### Crystals that contain hafnium: finding a crystal by its shear modulus

Here the target is a shear modulus of 101.96 GPa, within 3.00 GPa. There are 11 crystals that contain hafnium to choose from. We work through them one at a time with MACE-MPA-0+D3(BJ) in MACE.

Earlier calculations give the formation energy of each candidate. They are listed below.

\begin{tabular}{lr}
\hline
candidate & formation energy (eV/atom) \\
\hline
MgSc4HfIn2O12 (C2) & -2.999 \\
Zr2Hf3Se7S3 (P3m1) & -1.458 \\
Zr2HfSiO8 (I-4) & -3.475 \\
BaSrHfTiO6 (Pmmm) & -3.471 \\
LiHf2BiO6 (C2/m) & -2.748 \\
Zr3Hf4TiS16 (P-3m1) & -1.630 \\
HfO2 (rutile) & -3.764 \\
Hf4SeS7 (P3m1) & -1.664 \\
Zr2HfTiO8 (C222) & -3.486 \\
Hf2BrN2Cl (R3m) & -2.010 \\
Hf3SnO8 (P-43m) & -3.270 \\
\hline
\end{tabular}

For crystals that contain hafnium, earlier results link formation energy and shear modulus. Where the formation energy is higher, the shear modulus is mostly lower. That steers the search.

1. The first candidate is Hf4SeS7. Its shear modulus comes out at 25.71 GPa.
2. A lower formation energy should bring the value up. So we try Zr2HfTiO8, at −3.486 eV/atom. The result is 39.45 GPa.
3. This is below the target. Next comes HfO2, whose formation energy is lower: −3.764 eV/atom. It gives 103.57 GPa.

This crystal meets the target of 101.96 GPa. The search is complete.